It is asked which of 9 iron-doped crystals has a change in volume per atom of 0.574 %, within 0.060 %. The change in volume per atom is calculated with MACE-MPA-0 in MACE for one candidate at a time.

The table below lists the distance to the site's neighbours of the candidates, as obtained in earlier calculations.

\begin{tabular}{lrrr}
\hline
candidate & crystal structure & defect & mean distance to neighbours (Å) \\
\hline
ScAl & R-3m & Fe-doped, +4.5\% biaxial strain in the (111) plane, cell of 32 atoms & 2.8948 \\
CaAl2Si2 & P-3m1 & Fe-doped, cell of 30 atoms & 2.3909 \\
Al8CoCuRu2 & P4/mmm & Fe-doped, cell of 48 atoms & 2.4967 \\
Ba2TiSnO6 & Fm-3m & Fe-doped, cell of 40 atoms & 2.0447 \\
Mg2Zn3O5 & Imm2 & Fe-doped, cell of 30 atoms & 2.0316 \\
NbNiSi & half-Heusler & Fe-doped, cell of 24 atoms & 2.4871 \\
V6CoIr & Pm-3 & Fe-doped, cell of 32 atoms & 2.6312 \\
B & R-3m & Fe-doped, cell of 48 atoms & 2.0553 \\
SiGeO4 & Cmmm & Fe-doped, cell of 24 atoms & 1.9482 \\
\hline
\end{tabular}

In earlier results for iron-doped crystals, the change in volume per atom mostly falls as the distance to the site's neighbours rises, a larger distance to the site's neighbours going with a smaller change in volume per atom. This trend guides the selection.

For the first candidate, Fe-doped CaAl2Si2, the calculation gives -1.034 %. To raise the result, a crystal with a smaller distance to the site's neighbours is required, and Fe-doped SiGeO4, with 1.9482 Å, is selected. It gives 2.755 %. The value is too high. The next candidate is therefore Fe-doped B, whose distance to the site's neighbours is larger, at 2.0553 Å, and for which 0.280 % is obtained. If the last two results are joined by a straight line, the target corresponds to a distance to the site's neighbours of about 2.0426 Å. Among the remaining crystals, Fe-doped Ba2TiSnO6, at 2.0447 Å, lies nearest. It yields 0.599 %. The result lies within the tolerance of the target, so this is the crystal that was looked for, and the search is concluded after four runs.